Of 12 crystals of space group Cmm2, we looked for one with a minimum direct gap of 4.46 eV to within 0.08 eV, calculating the minimum direct gap with PBEsol in VASP for one candidate at a time.

The volume per atom of each candidate was known from earlier calculations:

\begin{tabular}{lr}
\hline
candidate & volume per atom (Å³) \\
\hline
Zr2HfTiO8 & 12.021 \\
ZnCd3Se2S2 & 24.925 \\
ZrSiGe2O8 & 9.862 \\
MgCdB4H16 & 8.724 \\
Sc3Al3Ga2P8 & 22.203 \\
HfSiSn2O8 & 11.078 \\
Ca2MgCdI2N2 & 25.454 \\
Sc3Al3Ga2N8 & 12.051 \\
Hf2GeSnO8 & 11.576 \\
Mg3Zn3Cd2Te8 & 31.449 \\
Al2In2SbP3 & 24.801 \\
TiIr2WO8 & 10.842 \\
\hline
\end{tabular}

The choice was guided by earlier results for crystals of space group Cmm2: a larger volume per atom mostly went with a smaller minimum direct gap.

For the first candidate, Hf2GeSnO8, the minimum direct gap came out as 2.48 eV.

Since the result was too low, we chose MgCdB4H16, with a smaller volume per atom of 8.724 Å³. It gave 4.42 eV.

This was the crystal being looked for, and the search ended there.